### Which pressure gives Ga2In2SbAs2P (C2) the required lattice parameter b

We search for the pressure that brings the lattice parameter b of Ga2In2SbAs2P (C2) to 5.863 Å within 0.009 Å, using PBE in VASP. The available runs cover 0, 2, 4 and 6 GPa and no settings in between.

A first calculation at 0 GPa returns 6.041 Å. The current result is too high, and pressure usually shortens the lattice parameters. The search therefore tries 4 GPa next and obtains 5.910 Å. The straight line through the two latest runs hits the target at about 5.4 GPa. We take 6 GPa, the nearest setting, and obtain 5.859 Å. The result lies within the tolerance, which ends the search after three runs.